I looked for the pressure at which the lattice parameter a of Rb2Se (antifluorite) comes to 7.763 Å, within 0.010 Å, using r2SCAN in GPAW 26.7.0. The available settings for runs are 0, 0.5, 1 and 2 GPa, and no others.

The first run, at 0.5 GPa, gives 7.958 Å.

The value so far is too high. Since pressure usually shortens the lattice parameters, the next run was 2 GPa, which gave 7.770 Å. The result is within the tolerance. The search is finished after two runs.